**Adjustment of share of In replaced by Al to meet a longitudinal speed of sound specification for In2AsP (Cm)**

This memo reports a search for the share of In replaced by Al at which In2AsP (Cm) has a longitudinal speed of sound of 5.508 km/s, to within 0.100 km/s. All runs use PET-OMat-S in UPET. Only the following settings can be checked: 16.7, 66.7, 83.3 and 100 %.

A first calculation at 16.7 % returns 4.494 km/s.
Run one was made at the end of the range and returned too low a value. That leaves settings on one side only. 66.7 % comes next and gives 5.521 km/s.
The result meets the target (5.508 km/s) within tolerance. Search complete.